Calculations with AM05, performed in SIESTA 5.4.2, are used to determine the strain along [001] under uniaxial stress at which SnO2 (rutile) attains a band gap of 0.386 eV, within 0.007 eV. The setting can take only the values -1, -0.5, 0, +0.5 and +1 %, and no others are available for calculation.

The initial run is made at 0 % and gives 0.314 eV. This value is too low, and a single run does not show which way to go. A second run is therefore made at +1 %, giving 0.245 eV.

Drawing a straight line through the two latest results gives about -1.04 % for the target. The run is made at -1 %, the nearest available setting, and yields 0.384 eV. This result lies within the tolerance, and the search ended.

In order of execution, the runs were as follows.

<table>
<tr><th>strain (%)</th><th>band gap (eV)</th></tr>
<tr><td>0</td><td>0.314</td></tr>
<tr><td>1</td><td>0.245</td></tr>
<tr><td>-1</td><td>0.384</td></tr>
</table>